Selection from single layers by ionisation energy

Candidates: 10 single layers. Target: an ionisation energy of 5.01 eV, within 0.05 eV. Method PW91, code GPAW, one candidate per run. Before these calculations, all structures were relaxed with rev-vdW-DF2.

Candidates and their band gap, from prior calculations:

<table>
<tr><th>candidate</th><th>band gap (eV)</th></tr>
<tr><td>PbSe</td><td>1.237</td></tr>
<tr><td>AlPN2</td><td>1.673</td></tr>
<tr><td>BAs</td><td>0.768</td></tr>
<tr><td>BN</td><td>4.613</td></tr>
<tr><td>GeSe</td><td>1.152</td></tr>
<tr><td>CdPTe3</td><td>0.719</td></tr>
<tr><td>WS2</td><td>1.886</td></tr>
<tr><td>NiSnBr6</td><td>1.301</td></tr>
<tr><td>WSe2</td><td>1.637</td></tr>
<tr><td>Ge2SeS</td><td>1.296</td></tr>
</table>

In earlier results for single layers, the ionisation energy is mostly higher when the band gap is larger. This is used to choose the next candidate.

For BAs, the first candidate, the ionisation energy comes out as 4.95 eV. To bring the value up, PbSe is taken next, with a larger band gap of 1.237 eV. It gives 4.48 eV. Contrary to the rule of thumb, PbSe is further from the target than the previous candidate. The band gap is not the only factor. To bring the value up, WS2 is taken next, with a larger band gap of 1.886 eV. It gives 5.75 eV. A straight line through the last two results puts the target at a band gap of about 1.508 eV. Of the remaining candidates, WSe2 comes nearest, with 1.637 eV. It gives 5.04 eV. This crystal meets the criterion, so no further candidates are checked.